# The density of Al3Ga2InAs6 (Cm) as a function of biaxial strain in the (001) plane

Calculations with PBEsol in GPAW are used to answer one question: at which biaxial strain in the (001) plane does Al3Ga2InAs6 (Cm) reach a density of 4.603 g/cm³, within 0.005 g/cm³? The available settings are limited to -1.5, -1, -0.5 and 0 %. Other settings cannot be computed.

Our first run is at 0 %. It yields 4.568 g/cm³. Here the result is too low. Since stretching a crystal usually lowers its density, we can tell where to look rather than guess. The next run uses −0.5 %, and it yields 4.601 g/cm³. This meets the target of 4.603 g/cm³ within the tolerance. The search took two runs.